Aim of this series: pick out, from 10 films that contain gallium, a crystal with an electron affinity of 3.495 eV within 0.030 eV, calculating one candidate at a time with HSE06 in VASP 6.6.1. Structures used here came from an earlier relaxation with r2SCAN. Values of band gap from earlier calculations, one per candidate:

| candidate | crystal structure | film | band gap (eV) |
|---|---|---|---|
| GaAs(001) | Pa-3 | 6.9 Å | 2.0 |
| Ga4BSb2As3(11-20) | R3m | 8.0 Å | 1.1 |
| Al4GaAsP4(11-20) | R3m | 3.9 Å | 2.9 |
| Al3Ga2Sb5(11-20) | R3m | 4.3 Å | 1.9 |
| GaIn4As5(11-20) | R3m | 6.4 Å | 1.0 |
| GaN(110) | rock salt | 10.5 Å | 0.8 |
| Al3GaIn2As3P3(010) | Cm | 18.2 Å | 1.8 |
| GaInSb2(11-20) | R3m | 6.8 Å | 0.6 |
| Al2GaInSb4(010) | Cm | 4.4 Å | 1.8 |
| GaHgSbTe(11-20) | R3m | 6.6 Å | 0.9 |

Guide for the choice: in earlier results for films that contain gallium, those with a larger band gap mostly had a smaller electron affinity.

1. A first calculation on Al2GaInSb4(010) gave an electron affinity of 3.569 eV.
2. The last result was above the target. Next was Al3Ga2Sb5(11-20), chosen for its larger band gap of 1.9 eV, and it gave 3.512 eV.

That matched the target of 3.495 eV within the tolerance, and the search among crystals stopped here.